We search 14 crystals of space group P3m1 that contain selenium for a c-axis lattice thermal conductivity at 300 K of 1.31 W/(m K), within 0.30 W/(m K), with one PET-OMat-S calculation in UPET 0.3.1 per candidate. From earlier calculations, the candidates have the following transverse speeds of sound.

```
candidate    transverse speed of sound (km/s)
BeCd5Te4Se2                             1.668
ZnCdSeS                                 2.075
MgCd3Te2Se2                             1.672
Mg2ZnCdSe4                              2.034
ZnCd5Te4Se2                             1.649
MgZn3Se4                                2.271
MgZn2SeS2                               2.586
Zn5CdSe2S4                              2.471
Cd5HgTe4Se2                             1.526
MgZnSe2                                 2.196
MgCd5Te4Se2                             1.608
MgZn5Se2S4                              2.619
MgCdSeS                                 2.068
Cd3HgTe2Se2                             1.534
```

Among crystals of space group P3m1 that contain selenium, a higher transverse speed of sound has mostly gone with a higher c-axis lattice thermal conductivity at 300 K in earlier results. The choice is guided by this.

Mg2ZnCdSe4 comes first and gives 4.07 W/(m K). A lower transverse speed of sound should lower the result, so MgCd3Te2Se2 (1.672 km/s) is calculated next, giving 3.82 W/(m K). This is too high, so a crystal with a lower transverse speed of sound follows: Cd5HgTe4Se2 (1.526 km/s), which gives 1.45 W/(m K). This result is within tolerance of the target, so this is the crystal sought.